**Selecting a crystal by its minimum direct gap from among crystals of three elements**

We search 11 crystals of three elements for one whose minimum direct gap equals 0.669 eV within 0.080 eV. Each candidate requires a calculation with SCAN, carried out in VASP. Before the present calculations, all structures were relaxed with rev-vdW-DF2. Each candidate's mean atomic mass is available beforehand and is shown in the table.

```
candidate        mean atomic mass (u)
GePbO2 (Cmc2_1)                  78.0
BaSn3O4 (Cm)                     69.7
MgPbO2 (P4mm)                    65.9
PbIBr (P3m1)                    138.0
WO2F2 (Pmc2_1)                   50.8
Zr3Se2S4 (P3m1)                  62.2
ZnPbS2 (P-6m2)                   84.2
MgSnS2 (P4mm)                    51.8
Bi2Te2Se (R3m)                  150.4
WMoO6 (Pm)                       47.0
AlBN2 (P-6m2)                    16.5
```

Among crystals of three elements, a higher mean atomic mass has mostly been found together with a smaller minimum direct gap in earlier results. The search makes use of this.

The calculation for AlBN2, the first candidate, yields 2.769 eV. Too high. We move to a higher mean atomic mass and take ZnPbS2, whose mean atomic mass is 84.2 u. The result is 0.691 eV. Since this is within the tolerance, this crystal is the one that was looked for.